## The biaxial strain in its plane at which GaTe (single layer) attains a specified electron affinity

For GaTe (single layer), the question is which biaxial strain in its plane yields an electron affinity of 4.17 eV, within 0.02 eV. The answer is sought through LDA calculations performed with CP2K. All calculations start from geometries previously relaxed with r2SCAN. Calculations are available only at the following settings: -2, -1, 0, +1 and +2 %.

Starting at +2 %, the value obtained is 4.21 eV. An extreme setting was used for the first run, and the resulting value exceeded the target. The remaining settings all lie on one side of it. Of these, 0 % came next and gave 4.05 eV.

With the target bracketed by 0 % and +2 %, a setting in between, +1 %, is chosen. The result is 4.09 eV. No available setting meets the tolerance. The target of 4.17 eV lies between the results for +1 % and +2 %, which are neighbouring settings, yet neither result is close enough. The nearest is +2 %, with 4.21 eV. Linear interpolation between the two results reaches the target at about +1.7 %.